Searching crystals that contain magnesium for a target bulk modulus

I look for a bulk modulus of 99.6 GPa, within 5.0 GPa, among 9 crystals that contain magnesium. Each candidate is calculated separately with r2SCAN in the unnamed plane-wave code.

Earlier calculations give the formation energy of each candidate:

\begin{tabular}{lrr}
\hline
candidate & structure & formation energy (eV/atom) \\
\hline
MgAuSn & P6\_3mc & -0.3423 \\
Mg3Sb2 & P-3m1 & -0.4936 \\
Mg5ZnSe6 & P4/mmm & -1.2992 \\
MgCo2O4 & spinel & -1.8467 \\
Mg4SiGeO8 & F-43m & -2.7909 \\
MgZn2O3 & P3m1 & -2.0434 \\
LiMgSb & P4/nmm & -0.5991 \\
Mg3ZnO4 & Pm-3m & -2.6148 \\
Mg3P2 & P-3m1 & -0.7853 \\
\hline
\end{tabular}

Previous results for crystals that contain magnesium link formation energy and bulk modulus. Those with a higher formation energy mostly have a lower bulk modulus, and I choose on that basis.

1. Starting with LiMgSb: 42.7 GPa.
2. That is below the target. Next is MgCo2O4, with a lower formation energy of -1.8467 eV/atom. Result: 215.5 GPa.
3. A linear estimate gives a formation energy of about -1.0099 eV/atom. Among the remaining candidates, Mg3P2 is closest with -0.7853 eV/atom. It gives 65.7 GPa.
4. Linear estimate: the target lies near a formation energy of -1.0255 eV/atom. The closest remaining candidate is Mg5ZnSe6 (-1.2992 eV/atom), which gives 68.0 GPa.

The search did not find the crystal. I expect its formation energy to be between -1.8467 eV/atom and -1.2992 eV/atom, given the results so far and the rule that guided the search. No untried candidate lies in that window. The nearest was Mg5ZnSe6, at 68.0 GPa.